Calculations with PBEsol in Quantum ESPRESSO 7.5 are carried out at several settings of biaxial strain in the (001) plane in order to determine where the minimum direct gap of TaNbO5 (Pmn2_1) reaches 2.618 eV, within 0.020 eV. Calculations are available only at the following settings: -3, -1.5, 0, +1.5 and +3 %.

An initial calculation at 0 % yields 2.749 eV.

The target has been exceeded. A second point is needed to determine the direction, so a run at -3 % follows, giving 2.582 eV.

As the values at -3 % and 0 % lie on either side of the target, -1.5 % is taken as the next setting, with the result 2.625 eV.

As this lies within the tolerance, the search terminates here.